Question: at which biaxial strain in the (100) plane does the in-plane stress of SiGeN2O (P2_1) reach 4.27 GPa, within 0.50 GPa? Calculations with LDA in Quantum ESPRESSO 7.5 are used to find out. The available settings are -2, -1, +1 and +2 %, and no others can be run.

The first setting tried is −1 %, which gives −2.29 GPa. More stretching needs more tensile stress. With the value too low, that points to +1 % as the next setting. Result: 2.30 GPa. On a linear estimate the target lies at about +1.9 %. The closest setting that can be run is +2 %: 4.58 GPa. Target reached, and the search ends after three runs.